Selection by band gap within a set of crystals that contain magnesium

Among 9 crystals that contain magnesium, which one has a band gap of 1.3 eV? The tolerance is 0.1 eV. Candidates are calculated one after another with WC in ABINIT 10.8.3. Structural relaxation was done separately, using PBEsol.

Below, the candidates are listed with their known mean atomic mass.

```
candidate  structure  mean atomic mass (u)
Mg4Te2SeS         Pm                    58
Li6MgCl8       Fm-3m                    23
MgAl2O4       spinel                    20
MgZnO2           R3m                    30
Mg3H3N         Pm-3m                    13
MgHgS2          R-3m                    72
MgSiN2         I-42d                    20
MgZnO2          R-3m                    30
MgCdS2          R-3m                    50
```

Earlier results indicate a rule for crystals that contain magnesium. Those with a higher mean atomic mass mostly show a smaller band gap. The search relies on this rule. Candidate one is Mg3H3N. Its calculated band gap is 3.2 eV. The value is above the target. The next candidate needs a higher mean atomic mass. MgZnO2 (R3m) has 30 u and gives 1.7 eV. This is too high. A crystal with a higher mean atomic mass is next: MgCdS2, with 50 u. It gives 1.3 eV. The target is reached with MgCdS2, at 1.3 eV. This took three runs.